A search among crystals of space group P-6m2 that contain germanium for a given density

The goal was to identify which of 9 crystals of space group P-6m2 that contain germanium has a density of 7.48 g/cm³ to within 0.40 g/cm³. For this purpose, the density was calculated with PBE in VASP, one candidate after another.

For all candidates, the mean atomic mass is available in advance and is summarized below.

```
candidate  mean atomic mass (u)
CaGe4N                    57.43
Si2Ge3                    54.81
CuOsGe                   108.80
Ga6GeTe                   77.32
Hf3Ge                    152.03
K3Ge                      47.48
ZrMoGe4                   79.62
Ge3P2                     55.97
SiGe2S                    51.35
```

Earlier results for crystals of space group P-6m2 that contain germanium link a higher mean atomic mass to a higher density in most cases, and this tendency served as a guide in choosing among them.

The first candidate, CuOsGe, gives a density of 12.43 g/cm³. This is above the target, so we turned to a crystal with a lower mean atomic mass, namely CaGe4N (57.43 u), which gives 4.98 g/cm³. Going by a linear estimate through the last two results, the target lies at a mean atomic mass near 74.67 u. Among the remaining crystals, Ga6GeTe is closest with 77.32 u, and it gives 5.71 g/cm³. The value falls short of the target, and we therefore selected ZrMoGe4, whose mean atomic mass of 79.62 u is higher. Its calculation gives 7.30 g/cm³. This crystal is therefore the one sought, and the search ended after four runs.